The aim is to find, among 15 crystals of space group P3m1 that contain sulfur, one with a lattice parameter a of 4.3858 Å (tolerance 0.0400 Å). Candidates are calculated one by one using LDA in CP2K 2026.2. Each candidate's mean atomic mass, known in advance, is as follows.

| candidate | mean atomic mass (u) |
|---|---|
| Zn3HgSeS3 | 71 |
| Zn2Cd4Se3S3 | 76 |
| GaTlSeS | 96 |
| Sn2TeSeS2 | 85 |
| Zn3HgSe2S2 | 77 |
| Hg2PbTe2S | 149 |
| Cd3HgTe2S2 | 107 |
| Zn5CdS6 | 53 |
| Cd6Te2Se3S | 100 |
| TiMoSeS | 64 |
| CdHgTeS | 118 |
| Mo4Te4Se3S | 97 |
| Bi2SbS3 | 106 |
| Sn2TeSe2S | 93 |
| ZrSnS4 | 56 |

Earlier results for crystals of space group P3m1 that contain sulfur show that those with a higher mean atomic mass mostly have a larger lattice parameter a, and this guided the choice of candidates.

The search begins with ZrSnS4, whose lattice parameter a comes out at 3.6102 Å. As the result falls short of the target, the next candidate has a higher mean atomic mass. CdHgTeS (118 u) yields 4.3336 Å. The value is below the target, so Hg2PbTe2S is chosen for its higher mean atomic mass of 149 u. Its result is 4.3888 Å. This crystal meets the target within the tolerance, and the search finished after three runs.